# A target substitution energy among point defects in crystals that contain scandium

Among 14 point defects in crystals that contain scandium, which has a substitution energy of 2.87 eV? We accept a deviation of 0.20 eV. The substitution energy comes from MACE-MPA-0 calculations in MACE 0.3.16, one candidate at a time.

We already know the changes in volume per atom from earlier calculations. They are:

```
candidate    crystal structure                      defect  change in volume (%)
Sc2Al2InN5                 R3m  Zn-doped, cell of 40 atoms                  1.03
ScTi3N4                  Pm-3m  In-doped, cell of 32 atoms                  2.17
Sc2Au2GeSn               P-4m2  Zr-doped, cell of 24 atoms                  0.21
BaScGeH                  P-6m2  La-doped, cell of 32 atoms                 -2.84
Sc4GaN5                   R-3m  In-doped, cell of 40 atoms                  1.57
Y2ScAlN4                  R-3m   O-doped, cell of 32 atoms                 -0.12
Sc8P3I3                   C2/m   S-doped, cell of 28 atoms                 -4.32
ScAl3N4                     Cm  Hf-doped, cell of 32 atoms                  0.39
Sc4InN5                   C2/m   C-doped, cell of 30 atoms                  1.08
Sc2InN3                   Immm   C-doped, cell of 30 atoms                  0.92
Sc3InN4                 I4/mmm  Sn-doped, cell of 32 atoms                 -0.41
Sc2Ge2Te4Se                 Cm  Sn-doped, cell of 36 atoms                  1.76
ScS                  rock salt   P-doped, cell of 32 atoms                  0.43
Sc3Al2N5                  C2/m   Y-doped, cell of 30 atoms                  2.03
```

Earlier results on point defects in crystals that contain scandium show change in volume per atom and substitution energy rising together in most cases. So a larger change in volume per atom points to a higher substitution energy. The first candidate is C-doped Sc4InN5. Its substitution energy comes out as 3.28 eV. The value is too high. Next comes C-doped Sc2InN3, whose change in volume per atom is smaller, at 0.92 %. It gives 2.91 eV. So this crystal is the one. The search took two runs.